Using PBEsol in GPAW, we look for the pressure at which the isotopically pure lattice thermal conductivity at 300 K of SiO2 (rutile) comes to 92 W/(m K), with a tolerance of 1 W/(m K). For this question, the available settings are 0, 2.5, 5 and 7.5 GPa, and we cannot compute any values in between.

The search starts at 7.5 GPa, where the result is 107 W/(m K). I start at one end of the range, and the result is too high. This leaves settings on one side only. With 5 GPa, the value becomes 100 W/(m K).

From a linear estimate based on the last two runs, we expect the target near 2.1 GPa. We run at 2.5 GPa, the closest available setting, and obtain 92 W/(m K). This meets the target of 92 W/(m K) within the tolerance, and the search finishes after three runs.

The following table summarises each run of this search in the order it takes place.

| pressure (GPa) | lattice thermal conductivity at 300 K, single isotopes (W/(m K)) |
|---|---|
| 7.5 | 107 |
| 5 | 100 |
| 2.5 | 92 |